The task was to set the strain along [0001] under uniaxial stress so that Ga3AsP2 (P3m1) had a mean nearest-neighbour distance of 2.3545 Å, within 0.0009 Å. Calculations with LDA in the unnamed plane-wave code answered it. The available settings were 0, +0.75, +1.5 and +2.25 %. No others could be used.

The search began at 0 %, which gave 2.3473 Å. Stretching a crystal usually moves its atoms apart. The value so far was too low, so this fixed the side to search. We ran +0.75 % and obtained 2.3543 Å. That fell within the tolerance. No further run was needed.